### Tuning the mean nearest-neighbour distance of ZnCdO2 (P4/mmm) by biaxial strain in the (100) plane

My aim in this section is to find the biaxial strain in the (100) plane at which ZnCdO2 (P4/mmm) attains a mean nearest-neighbour distance of 2.2682 Å, to within 0.0005 Å. The calculations were done with PBEsol, using VASP. Calculations are available only at the following settings: 0, +1.2, +2.4 and +3.6 %.

A first calculation at +1.2 % yields 2.2666 Å. It is known that stretching a crystal usually moves its atoms apart. With the current value too low, this points me towards +2.4 %, where the result is 2.2679 Å. With this result inside the tolerance, no further runs are needed. The search took two runs.